## Screening crystals with the rock-salt structure for a target maximum zone-centre phonon frequency without LO shift

Among 14 crystals with the rock-salt structure, the task is to find a crystal whose maximum zone-centre phonon frequency without LO shift is 239.6 cm⁻¹ to within 20.0 cm⁻¹. The maximum zone-centre phonon frequency without LO shift is calculated with SevenNet-l3i5, in SevenNet 0.13.0, candidate by candidate. The table sets out the volume per atom of every candidate, as known from earlier calculations.

| candidate | volume per atom (Å³) |
|---|---|
| LaAs | 29.6 |
| LaSe | 28.4 |
| InAs | 23.9 |
| TaB | 12.3 |
| PbS | 27.1 |
| PbSe | 30.1 |
| AlP | 15.9 |
| ThS | 23.4 |
| TiN | 9.6 |
| GaP | 16.6 |
| HfN | 11.7 |
| PaC | 16.5 |
| YAs | 24.9 |
| ZrN | 12.3 |

Earlier results for crystals with the rock-salt structure show that those with a larger volume per atom mostly have a lower maximum zone-centre phonon frequency without LO shift, which guides the choice.

Candidate one is LaSe: 169.9 cm⁻¹.

The result falls short, so a smaller volume per atom is tried: YAs, at 24.9 Å³, gives 156.5 cm⁻¹.

Against the rule of thumb, YAs lands further from the target. The volume per atom alone does not decide the outcome, and the search goes on. As the value is below the target, ThS is chosen next for its smaller volume per atom of 23.4 Å³. It yields 234.0 cm⁻¹.

That matches the target of 239.6 cm⁻¹ within the tolerance, so this is the crystal looked for, found after three runs.